## Reaching a set volume per atom in ZrTiSn2S8 (C2/m) by varying the biaxial strain in the (001) plane

The question is which biaxial strain in the (001) plane gives ZrTiSn2S8 (C2/m) a volume per atom of 22.10 Å³, to within 0.06 Å³. I answered it with r2SCAN calculations in VASP 6.6.1. Runs are only available at -3.6, -2.4, -1.2 and 0 %.

I started at 0 % and got 22.93 Å³. The value is too high, and since stretching a crystal usually gives it more volume, the next run uses -2.4 %. It gives 22.08 Å³.

This is within the tolerance, and the search is done. Between the runs, exactly 22.10 Å³ corresponds to about -2.34 % by interpolation.